For BAs (zinc blende), which strain along [111] under uniaxial stress brings the band gap to 1.75 eV, within 0.01 eV? Each trial is a G0W0@PBE calculation in VASP. The geometries come from an earlier relaxation with PBEsol, not from the method used for the values. The available settings are 0, +1.2, +2.4 and +3.6 %. There are no runs at any other setting.

First run, at +3.6 %: 1.65 eV. We started at one end of the settings and landed too low. So the search continues on the only side left, with +1.2 %, giving 1.74 eV. Inside the tolerance. The search finishes after two runs.